**Screening crystals that contain platinum by mean nearest-neighbour distance**

Problem: which of 13 crystals that contain platinum has a mean nearest-neighbour distance of 1.92 Å, within 0.02 Å? The mean nearest-neighbour distance is calculated with PET-MAD-S 1.6 in UPET 0.3.1, one candidate at a time.

Known in advance is the mean atomic mass of every candidate:

| candidate | structure | mean atomic mass (u) |
|---|---|---|
| PtS | P4_2/mmc | 113.57 |
| YPt2PbP | P4/nmm | 143.45 |
| AgPtW3Mo3 | Pmmm | 142.79 |
| PdPtTe4 | P2_1/c | 135.32 |
| ZrPt | Cmcm | 143.15 |
| ZnPtSe2 | C2/m | 104.60 |
| Ga3Pt2 | P-3m1 | 119.87 |
| La2Al3Ga3PdPt3 | P3m1 | 104.97 |
| Ba2SrPt3Sb3 | R32 | 145.87 |
| PtBi | NiAs type | 202.03 |
| MgPdPt2N3F3 | Pm | 61.99 |
| La3Ga2InPt3 | Amm2 | 139.58 |
| PdPt | Fd-3m | 150.75 |

Earlier results for crystals that contain platinum show that those with a higher mean atomic mass mostly have a larger mean nearest-neighbour distance. This guides the choice of the next candidate. First comes Ga3Pt2. Its mean nearest-neighbour distance is 2.52 Å. Since the value is too high, the search moves to a lower mean atomic mass. The choice is MgPdPt2N3F3 (61.99 u), which gives 1.93 Å. Here the crystal meets the target of 1.92 Å, and no further candidates need checking.